To identify which of 12 crystals of two elements had a volume per atom of 40.58 Å³ within 0.50 Å³, the candidates were calculated individually with PBE in the unnamed plane-wave code. The mean atomic mass of each candidate was already known and is listed in the following table.

| candidate | structure | mean atomic mass (u) |
|---|---|---|
| W4Ge | P6/mmm | 161.6 |
| SiB6 | Amm2 | 13.3 |
| B6I | P-3m1 | 27.4 |
| Al4Ni | P-6m2 | 33.3 |
| Cu6Ru | Fm-3m | 68.9 |
| Al5H | F-43m | 22.7 |
| Rh8H | Fm-3m | 91.6 |
| YAs4 | Im-3m | 77.7 |
| MnAs | NiAs type | 64.9 |
| MgTl4 | P6/mmm | 168.4 |
| Hf3Be | I4/mmm | 136.1 |
| Mo2Se3 | P-6m2 | 85.8 |

For crystals of two elements, previous results indicated that the mean atomic mass and the volume per atom mostly rose together, those with a higher mean atomic mass having a larger volume per atom. This informed the selection.

Starting with Cu6Ru, the calculation gave 13.63 Å³. The value lay below the target, so the search moved to a higher mean atomic mass. For MgTl4, with 168.4 u, the calculation gave 40.57 Å³. With this result the search was complete, as the crystal met the target.